## Which strain along a shortest lattice vector under uniaxial stress gives BN (single layer) the maximum zone-centre phonon frequency without LO shift we want

At what strain along a shortest lattice vector under uniaxial stress does the maximum zone-centre phonon frequency without LO shift of BN (single layer) come to 1645.5 cm⁻¹, to within 4.0 cm⁻¹? I looked for it with Tersoff, run in LAMMPS. The settings available to me are -2.4, -1.2, 0, +1.2 and +2.4 %, and nothing in between.

The first run, at 0 %, gives 1664.5 cm⁻¹. The value is above the target. With a single run the direction is unclear, so I tried −2.4 %. That gives 1744.7 cm⁻¹. That step went the wrong way. So I tried +1.2 %, on the other side. It gives 1656.0 cm⁻¹. The direction was right, the distance too short. The next run, at +2.4 %, gives 1645.2 cm⁻¹. That result meets the target within the tolerance. No further runs are needed.